**Finding the right biaxial strain in the (11-20) plane for a chosen minimum direct gap in MgZnSn2O6 (R3)**

At which biaxial strain in the (11-20) plane does the minimum direct gap of MgZnSn2O6 (R3) reach 1.82 eV, within 0.01 eV? Calculations with PBE in Quantum ESPRESSO can answer this. Runs were possible at a fixed set of settings only. These were 0, +1, +2 and +3 %.

The search begins at 0 %, with a result of 1.96 eV. A value that is too high at an end of the range leaves just one direction to go. So the search moves to +2 %. This run gives 1.82 eV. That is within the tolerance, and the search ends.